Question: at which biaxial strain in the (001) plane does the density of SnO2 (rutile) reach 6.869 g/cm³, within 0.010 g/cm³? We answer it with calculations using PET-MAD-S 1.6 in UPET 0.3.1. The available settings are -1.6, -0.8, 0, +0.8 and +1.6 %. There are no runs at any other setting.

The first run is at −1.6 % and gives 7.048 g/cm³. We know that stretching a crystal usually lowers its density. With the current value too high, that points to 0 %, and the run there gives 6.904 g/cm³. Right direction, too short a step. So we go on to +0.8 %, which gives 6.832 g/cm³. No available setting hits 6.869 g/cm³ within the tolerance. The two neighbours 0 % and +0.8 % bracket it, and of these 0 % is closer, at 6.904 g/cm³. Linear interpolation between them puts the target at about +0.39 %.

For reference, the runs just described, in the order they were carried out:

```
strain (%)  density (g/cm³)
−1.6                  7.048
0                     6.904
0.8                   6.832
```